Selecting from crystals that contain arsenic by formation energy

I wanted to find which of 13 crystals that contain arsenic has a formation energy of -0.241 eV/atom, within 0.020 eV/atom, calculating the formation energy for one candidate at a time with PBE in CP2K.

I start from the volume per atom of the candidates, which earlier calculations have already determined. The values are listed below.

| candidate | structure | volume per atom (Å³) |
|---|---|---|
| In3AsP2 | Cm | 27.70 |
| Ga2InSbAs2 | Imm2 | 27.91 |
| Ga2AsP | F-43m | 22.45 |
| BaPd2AsP | P4mm | 22.10 |
| BaNi2As2 | I4/mmm | 20.70 |
| AlGa3In2As6 | Cm | 25.86 |
| CdAs2 | Pna2_1 | 28.89 |
| Al4AsP3 | P-43m | 21.56 |
| Al2InAs2N | I-4m2 | 19.75 |
| In4SbAs3 | P-43m | 31.62 |
| LiZnAsO4 | I-4 | 13.49 |
| AlGa2In3As3P3 | P31m | 25.26 |
| Li2As3 | C2/m | 22.95 |

Among crystals that contain arsenic, earlier results indicate that a larger volume per atom usually comes with a higher formation energy. This tells me which candidate to try.

I started with In4SbAs3 and obtained -0.202 eV/atom. Since the value exceeds the target, I took CdAs2, whose volume per atom is smaller at 28.89 Å³. The result was -0.094 eV/atom. The result for CdAs2 moved away from the target, against the rule of thumb, so volume per atom alone does not settle the matter. I continued the search. Since the value exceeds the target, I took In3AsP2, whose volume per atom is smaller at 27.70 Å³. The result was -0.253 eV/atom. This is the crystal the search was meant to find, and no further candidates need checking.